Finding the strain along [1-100] under uniaxial stress at which Ga2TeSe (R3m) reaches a target band gap

Finding the strain along [1-100] under uniaxial stress at which the band gap of Ga2TeSe (R3m) is 0.52 eV, within 0.01 eV, took several SCAN calculations in GPAW 26.7.0, which I describe below. The geometries come from an earlier relaxation with PBE+D3(BJ), not from these calculations. Bear in mind that the calculations can be set up at 0, +0.75, +1.5 and +2.25 % and at no other settings.

To begin with I tried +2.25 %, which gave 0.42 eV.

Since the starting run sat at the extreme end of the range and its result was already too low, the search could only move the other way. I tried +1.5 % next and got 0.47 eV.

A straight line through the last two runs reaches the target at about +0.75 %, and the nearest setting available is +0.75 %, which gave 0.52 eV.

Since this lies within the tolerance, the search was complete after three runs.